The target is a density of 3.51 g/cm³ ± 0.01 g/cm³ for BN (wurtzite). The required biaxial strain in the (0001) plane is found from PBE runs in GPAW. The accessible settings are restricted to -0.75, 0, +0.75 and +1.5 %.

At +0.75 %, the result is 3.41 g/cm³. Because stretching a crystal usually lowers its density, a value that is too low points to 0 %. It gives 3.46 g/cm³.

A linear estimate from the last two runs points to about -0.75 %. We run the nearest setting, -0.75 %, and obtain 3.51 g/cm³. This meets the target of 3.51 g/cm³ within tolerance, ending the search after three runs.

All runs described above are listed below in the order performed.

```
strain (%)  density (g/cm³)
0.75                   3.41
0                      3.46
-0.75                  3.51
```